### Data for W2Mo2SeS7 (Cm): uniaxial stress against strain along [001] under uniaxial stress

At which strain along [001] under uniaxial stress does the uniaxial stress of W2Mo2SeS7 (Cm) reach -2.407 GPa, within 0.200 GPa? This is determined by calculations with MACE-MPA-0+D3(BJ) in MACE 0.3.16. No settings other than -1, -0.5, +0.5 and +1 % were considered in the calculations.

The search is started at +1 %, where 2.301 GPa is obtained.

The next run used -0.5 %, which gave -1.243 GPa. This setting was chosen on the side indicated by physics, since more stretching needs more tensile stress and the preceding value was too high.

By a linear estimate from the last two runs, the target lies at about -0.99 %. The run is made at the nearest available setting, -1 %, and gives -2.517 GPa.

The target -2.407 GPa is thereby reached within the tolerance, and no further runs were made.